This memo tracks a search on SnS2 (P6_3mc). The strain along [11-20] under uniaxial stress is varied until the median optical transition energy is 7.22 eV within 0.01 eV. All runs use mTASK in VASP. Geometry relaxation was done with a different method, HSE06+D3, before these calculations. We can run at -2, -1, 0, +1 and +2 % and at no other setting.

Start at 0 %. Result: 7.30 eV. Too high. The direction is not yet known. A probe at -1 % gives 7.32 eV. The last step went the wrong way. Next is +1 %, on the other side. It gives 7.25 eV. By a straight line through the last two results, the target lies at about +1.9 %. Closest setting: +2 %. It gives 7.22 eV. This falls within the tolerance, and the search is done.